# How the mean nearest-neighbour distance of LiBC (P6_3/mmc) responds to pressure

At which pressure does LiBC (P6_3/mmc) have a mean nearest-neighbour distance of 1.7965 Å, to within 0.0020 Å? We address this with PBEsol calculations in ABINIT 10.8.3. Runs were possible only at the settings 0, 3, 6 and 12 GPa.

The starting point is 0 GPa. It gives 1.8386 Å. The result so far is too high. It is known that pressure usually brings the atoms closer together. The next run therefore uses 3 GPa. It gives 1.8267 Å. By a linear estimate, the target lies at roughly 10.6 GPa. The run is made at 12 GPa, the nearest available setting. It returns 1.7964 Å. This value meets the target of 1.7965 Å within the tolerance. The search is complete.